# Search for a target elastic constant C33 among crystals of space group I-42d

We looked for an elastic constant C33 of 109.52 GPa, within 3.00 GPa, among 11 crystals of space group I-42d. One candidate at a time was calculated with PET-OMAD-S in UPET.

Previous calculations give the mean nearest-neighbour distance of all candidates. They are summarised in the table that follows.

| candidate | mean nearest-neighbour distance (Å) |
|---|---|
| InCuTe2 | 2.62 |
| BeSnP2 | 2.26 |
| CuInS2 | 2.33 |
| AlCuSe2 | 2.40 |
| In2BiAs | 2.72 |
| BSi2Sb | 2.17 |
| MgCdO2 | 2.03 |
| MgSnAs2 | 2.62 |
| Be2TeSe | 2.29 |
| CO2 | 1.39 |
| NaInS2 | 2.54 |

Earlier results for crystals of space group I-42d show that those with a larger mean nearest-neighbour distance mostly have a lower elastic constant C33. This trend guides the choice of candidates.

1. For the first candidate, CO2, the elastic constant C33 came out as 304.82 GPa.
2. The value was too high. The next candidate, AlCuSe2, has a larger mean nearest-neighbour distance of 2.40 Å, and it gave 91.28 GPa.
3. The last result fell short of the target. We therefore moved to a smaller mean nearest-neighbour distance and calculated Be2TeSe (2.29 Å), obtaining 108.14 GPa.

It is therefore the crystal that was looked for. The search required three runs.